The aim is to find the biaxial strain in the (001) plane at which the in-plane stress of NbVTl6O8 (Amm2) equals -0.67 GPa, within a tolerance of 0.06 GPa. The calculations use PBE in Quantum ESPRESSO 7.5. The set of settings at which calculations were possible is limited to -1.6, -0.8, +0.8 and +1.6 %.

A first run is made at +0.8 %, giving 0.25 GPa. The value obtained so far is too high. Since more stretching needs more tensile stress, the next run uses -0.8 %, which gives -0.31 GPa. A linear estimate from the last two runs places the target near -1.83 %. The closest setting that can be used is -1.6 %, and there the value is -0.67 GPa. With this result inside the tolerance, the search is complete after three runs.